Search for the volume per atom at which Cu (fcc) reaches a target pressure

Sought: the volume per atom at which Cu (fcc) has a pressure of 1.1 GPa, within 0.7 GPa. Calculated with revPBE+D4 in VASP. The available settings are limited to 11.223, 11.339, 11.574, 12.047, 12.283 and 12.519 Å³.

A first run at 12.283 Å³ yields -11.6 GPa.
The current value is too low. It is known that a smaller volume means a higher pressure. The next setting is therefore 11.339 Å³, giving -1.0 GPa.
By a straight line through the last two runs, the target lies near 11.15 Å³. At 11.223 Å³, the nearest available setting, the result is 0.7 GPa.
This is within the tolerance. The search is complete after three runs.